The question is at which share of Si replaced by Ge the lattice parameter a of Si3SnO8 (C2/m) reaches 8.878 Å, within 0.020 Å. I answered it with rigid-ion Morse calculations in LAMMPS 22 Jul 2025. Only the following settings are available for the runs: 0, 33.3, 66.7 and 100 %.

At 33.3 % the result is 8.770 Å. This falls short of the target. To find out which way to move, the next run is at 0 %, and it comes out at 8.667 Å. The linear estimate through the last two runs is about 68 %. Running the nearest setting, 66.7 %, gives 8.875 Å. That meets the target within the tolerance, and the search ends here.